### Finding the strain along [100] under uniaxial stress that gives Zr2NbWC4 (C2/m) the wanted volume per atom

The task is to find out at which strain along [100] under uniaxial stress the volume per atom of Zr2NbWC4 (C2/m) equals 11.859 Å³, within 0.010 Å³, using calculations with r2SCAN in VASP 6.6.1. One practical point before we go on: calculations can be done only at -2.4, -1.2, 0, +1.2 and +2.4 %.

For a start, we try 0 %, which gives 11.781 Å³.
Our result is too low, so we need to move the setting. We know that stretching a crystal usually gives it more volume. That points us to +1.2 %, which gives 11.854 Å³.
We have hit the target of 11.859 Å³ closely enough, so no more runs are needed. In total the search took two runs.